We look for a crystal among 14 crystals that contain titanium whose maximum zone-centre phonon frequency without LO shift is 200.39 cm⁻¹, to within 30.00 cm⁻¹. Candidates are calculated one by one with PET-OMAD-S in UPET.

The mean atomic mass of each candidate is already known and is listed below.

```
candidate              mean atomic mass (u)
Ti2TaW3 (P3m1)                       138.03
ZrTiC2 (C2/m)                         40.78
Zr5HfTi4Si6 (Amm2)                    62.16
ZrTiN (Cmmm)                          51.03
TiVMoC2 (R3m)                         43.76
TiTaNbN3 (Amm2)                       60.62
TiSi2GeO8 (P3)                        25.39
HfTiS4 (Pc)                           59.10
TiAl4W (Amm2)                         56.61
BaSr2TiWO8 (R3m)                      51.71
TiGa3 (I4/mmm)                        64.26
TiIr3 (Cu3Au type)                   156.13
Ti3VC2N2 (R-3m)                       30.82
TiRhSb (half-Heusler)                 90.85
```

We rely on a trend seen in earlier results for crystals that contain titanium. Those with a higher mean atomic mass mostly have a lower maximum zone-centre phonon frequency without LO shift.

For the first candidate, TiVMoC2, the maximum zone-centre phonon frequency without LO shift comes out as 695.13 cm⁻¹. Since the result exceeds the target, the next choice is TiRhSb, whose mean atomic mass of 90.85 u is higher. It yields 220.34 cm⁻¹. This crystal meets the target of 200.39 cm⁻¹, and the search stops after two runs.